TeO3 (R-3c): the biaxial strain in the (11-20) plane that gives a chosen band gap

For TeO3 (R-3c), the biaxial strain in the (11-20) plane is sought at which the band gap equals 4.346 eV to within 0.030 eV. The runs use G0W0@HSE06 in VASP. Before these calculations, the structures were relaxed with r2SCAN. Calculations can be done at -4.5, -3, -1.5 and 0 % and at no other setting.

The first run, at 0 %, gives 3.843 eV. A value that is too low at the outermost setting leaves a single direction open. The search therefore continues with -1.5 % and obtains 4.120 eV.

A straight line through the last two runs reaches the target at about -2.7 %. The nearest setting available is -3 %, which gives 4.341 eV. This is within the tolerance, and the search ends.

The table below lists every run described above, in the order in which it was made.

| strain (%) | band gap (eV) |
|---|---|
| 0 | 3.843 |
| -1.5 | 4.120 |
| -3 | 4.341 |